We search for the biaxial strain in the (001) plane that sets the density of Ni2PtRuSi4 (Pm) to 8.208 g/cm³ within 0.010 g/cm³. Each run uses r2SCAN in GPAW 26.7.0. Calculations are available only at -0.8, 0, +0.8 and +1.6 %.

We start at 0 %. This gives 8.248 g/cm³. The result to date is too high. The next step follows from the fact that stretching a crystal usually lowers its density. Setting +0.8 % gives 8.174 g/cm³. The closest result, 8.174 g/cm³, comes from +0.8 %. It still lies outside the tolerance. The target of 8.208 g/cm³ lies between the results of the neighbouring settings 0 % and +0.8 %. A linear interpolation between them gives about +0.43 %. No setting therefore satisfies the target.